This study identifies, by calculation, the thickness of a hydrogen-capped film with (111) faces required for the ionisation energy of Ge (diamond) to equal 4.321 eV within 0.007 eV. All runs use PBEsol as implemented in GPAW. The search is restricted to the discrete settings 9.8, 13.1, 16.4 and 19.7 Å.

The first calculation, at 16.4 Å, gives 4.353 eV. As the result lies above the target and the direction of change is not yet known, a second calculation is carried out at 9.8 Å. It gives 4.471 eV.

The last step went the wrong way, so 19.7 Å, on the other side, is tried next, returning 4.325 eV. Agreement with 4.321 eV is thus achieved within the tolerance, concluding the search after three runs.